For Zn2NCl (R3m), we look for the biaxial strain in the (0001) plane that gives a density of 4.67 g/cm³ within 0.01 g/cm³. The density is calculated with PBE+D3(BJ), using GPAW. For this question, the set of allowed settings is fixed: -2, -1, 0, +1 and +2 %.

Run 1 is at 0 % and gives 4.53 g/cm³. At this point the result is too low. It is known that stretching a crystal usually lowers its density. Applying this, the next setting is −2 %, and the run gives 4.67 g/cm³. The value is close enough to the target of 4.67 g/cm³, so no further run is needed.